We searched 12 films that contain zinc for one with an ionisation energy of 5.34 eV (within 0.04 eV). Candidates were calculated one after another with PBE+D3(BJ) in SIESTA 5.4.2. Before these calculations, all structures had already been relaxed with PBE.

The band gap of each candidate was already known from earlier calculations and is listed below.

| candidate | crystal structure | film | band gap (eV) |
|---|---|---|---|
| Mg2ZnTe2S(11-20) | P3m1 | 4.3 Å | 2.7 |
| Zn4CdTeS4(11-20) | R3m | 8.0 Å | 1.9 |
| Mg3ZnO4(11-20) | R-3m | 7.6 Å | 1.3 |
| ZnSiN2(010) | Pna2_1 | 6.3 Å | 2.5 |
| Zn2SeS(11-20) | P3m1 | 7.9 Å | 2.6 |
| ZnCd2Te3(100) | I-4m2 | 4.6 Å | 2.2 |
| Zn3CdS4(11-20) | P3m1 | 5.9 Å | 2.7 |
| ZnCd2Se3(100) | I-4m2 | 6.4 Å | 1.7 |
| Mg2ZnCdO4(11-20) | R3m | 6.2 Å | 1.2 |
| MgZnSe2(10-10) | P6_3mc | 10.8 Å | 1.9 |
| ZnCdTe2(11-20) | P3m1 | 4.5 Å | 2.7 |
| ZnS(11-20) | R3m | 7.7 Å | 2.9 |

For films that contain zinc, earlier results indicated that the ionisation energy is mostly higher where the band gap is larger. The choice was guided by this.

1. The first candidate was ZnS(11-20), and its ionisation energy came out as 6.07 eV.
2. Since the result was too high, we chose ZnCd2Te3(100), with a smaller band gap (2.2 eV). Its result was 5.35 eV.

It was within the tolerance, so this crystal was the one sought and the search stopped.